Which of 13 crystals that contain indium has a band gap of 0.54 eV, to within 0.08 eV? Candidates are calculated one after another with LAK in VASP 6.6.1. The structural parameters on which these values rest were obtained in an earlier relaxation with PBEsol.

The following table lists the candidates together with their mean atomic mass, which is already known.

```
candidate    structure  mean atomic mass (u)
AlIn3Cd2O8        R-3m                    52
Al3In3As2P4         Cm                    58
Al3Ga3In2N8         Pm                    39
ScAl2InO6           R3                    31
InCuAgPd          P3m1                    98
InNiPd2          F-43m                    97
BaIn2CoAg         I4mm                   107
Al7InN8           P3m1                    26
AlIn4Sb2P3          Cm                    82
Sc2AlIn2N5         R3m                    42
YAl2InN4           R3m                    39
ScTaInC          P-3m1                    88
AlIn2SbAs2        P3m1                    88
```

For crystals that contain indium, previous results show a tendency for the band gap to be smaller where the mean atomic mass is higher. This is used to guide the search.

The initial calculation, for ScAl2InO6, returns 4.44 eV.

With the value too high, BaIn2CoAg is chosen next for its higher mean atomic mass of 107 u. The calculation returns 0.00 eV.

The straight line defined by the last two results meets the target at a mean atomic mass of approximately 98 u. The next calculation is therefore for InCuAgPd, whose mean atomic mass of 98 u is the closest available, and it gives 0.00 eV.

This lies below the target. With its lower mean atomic mass of 88 u, ScTaInC is calculated next and gives 0.00 eV.

With the value too low, AlIn4Sb2P3 is chosen next for its lower mean atomic mass of 82 u. The calculation returns 0.59 eV.

The result is within the tolerance, and the search ends with this crystal.